Which of the 13 crystals that contain magnesium has an effective hole mass of 2.872 mₑ, within 0.020 mₑ? We calculate the effective hole mass of one candidate after another with r2SCAN in VASP 6.6.1. The following table gives the band gap of every candidate, as found in earlier calculations.

| candidate | structure | band gap (eV) |
|---|---|---|
| Mg7Zn2CdSe4S6 | P1 | 2.764 |
| Mg2ZnCd3O6 | Cm | 1.048 |
| MgMn3Te4 | P-43m | 1.164 |
| SrMg2AsP | P3m1 | 1.716 |
| Ca2MgS3 | Immm | 3.066 |
| Mg4CdSe5 | R3m | 2.264 |
| MgCd3Te4 | Amm2 | 1.515 |
| Mg5ZnO6 | P-6m2 | 3.268 |
| MgCd3Te4 | P-43m | 1.597 |
| Mg2BeCd2HgS6 | Pm | 2.079 |
| MgGeSnS3 | P3m1 | 0.423 |
| MgIn2SnAs4 | P1 | 0.310 |
| CaMgS2 | P4/mmm | 2.779 |

Since earlier results for crystals that contain magnesium show that a larger band gap mostly comes with a larger effective hole mass, we choose the next candidate with this in mind.

1. The first candidate is MgCd3Te4 (Amm2), whose effective hole mass comes out at 0.263 mₑ.
2. That is too low, so the next candidate should have a larger band gap: Mg5ZnO6, with 3.268 eV, which gives 2.885 mₑ.

The search is thus finished after two runs, since this crystal is the one we set out to find.